Lattice parameter b of Pb2SO5 (C2/m) as a function of share of Pb replaced by Ba

Goal: find the share of Pb replaced by Ba at which the lattice parameter b of Pb2SO5 (C2/m) equals 5.861 Å to within 0.010 Å. Method: PBE calculations in Quantum ESPRESSO 7.5. Runs can be done at 0, 25, 50 and 75 %, and at no other setting.

The first run, at 0 %, gives 5.802 Å. The result of the first run, made at the edge of the range of settings, was below the target. This leaves settings on one side only. Of these, 50 % is run next, with the result 5.900 Å. The linear estimate from the last two runs is about 30 %. At 25 %, the nearest available setting, the result is 5.855 Å. The result meets the target of 5.861 Å within the tolerance. The search stops here.